This section looks for the strain along [010] under uniaxial stress at which the effective electron mass of ThTi2O6 (C2/c) is 3.16 mₑ, within 0.01 mₑ. All runs use r2SCAN in the unnamed plane-wave code. Calculations can be carried out only at the following settings: -1, -0.5, 0, +0.5 and +1 %.

The search starts at 0 %, which gives 3.02 mₑ. A second run at -0.5 % is needed, as the value is too low and one point does not show the direction. It gives 2.96 mₑ.

Next, a linear estimate through the last two runs gives about +1.17 %, so the run is made at +1 %, the nearest available. It gives 3.15 mₑ. Here the result falls within the tolerance, which concludes the search.